At what biaxial strain in the (10-10) plane does the mean nearest-neighbour distance of Ga2AsN (P3m1) come to 2.1205 Å, give or take 0.0005 Å? This search answers the question with PBE calculations run in VASP 6.6.1. Runs are available at -1, -0.5, 0, +0.5 and +1 % and at no other settings.

A first calculation at -1 % returns 2.1064 Å. The value obtained so far is too low. Since stretching a crystal usually moves its atoms apart, the next run uses 0 %, which gives 2.1181 Å. The result moved the right way but is still short of the target, so we go on to +1 %, which gives 2.1203 Å. The result is close enough to the target of 2.1205 Å, and no further runs are needed.